### Screening single layers that contain sulfur for a target electron affinity

The search covers 14 single layers that contain sulfur and looks for an electron affinity of 4.4 eV within 0.1 eV. Each candidate is calculated in turn with r2SCAN in VASP 6.6.1. All calculations use structures relaxed earlier with PBEsol.

The band gap of every candidate is known from earlier calculations and is listed below.

```json
[
  {"candidate": "ZrHfS4", "band gap (eV)": 1.44},
  {"candidate": "NbSeSI2", "band gap (eV)": 1.61},
  {"candidate": "As2S3", "band gap (eV)": 2.26},
  {"candidate": "HfSn3Se6S2", "band gap (eV)": 0.59},
  {"candidate": "CdSnP2S6", "band gap (eV)": 2.08},
  {"candidate": "Al4Te2SeS", "band gap (eV)": 2.09},
  {"candidate": "As4Te3S3", "band gap (eV)": 0.23},
  {"candidate": "ZrHf2PtS8", "band gap (eV)": 1.13},
  {"candidate": "HfS3", "band gap (eV)": 1.42},
  {"candidate": "NbReS4", "band gap (eV)": 1.52},
  {"candidate": "ZrTiSnS6", "band gap (eV)": 1.03},
  {"candidate": "Hf2TiS6", "band gap (eV)": 0.82},
  {"candidate": "GeSn3TeSe4S3", "band gap (eV)": 0.57},
  {"candidate": "ZrSnS4", "band gap (eV)": 0.61}
]
```

For single layers that contain sulfur, the electron affinity is mostly smaller where the band gap is larger, according to earlier results. The next candidate is chosen on this basis. Al4Te2SeS comes first and gives 3.7 eV. The result lies below the target, so the search moves to a smaller band gap. NbReS4, at 1.52 eV, gives 4.5 eV. With this crystal the target 4.4 eV is met, and the search ends after two runs.